We want to find the pressure at which the lattice parameter a of MoSi2 (I4/mmm) reaches 3.1755 Å, within 0.0020 Å. We answer this with calculations using MACE-MPA-0 in MACE 0.3.16. The runs are limited to 0, 4, 8 and 12 GPa.

We start at 12 GPa. The result is 3.1608 Å. The result was too low, so the setting had to change. From physics, pressure usually shortens the lattice parameters. This points to 4 GPa, which gave 3.1887 Å.

A straight line through the last two runs reaches the target at about 7.8 GPa. The nearest setting we can use is 8 GPa. It gives 3.1743 Å. This is within the tolerance, and the search is finished.

The next table shows every run in the order it was done.

```
pressure (GPa)   a (Å)
12              3.1608
4               3.1887
8               3.1743
```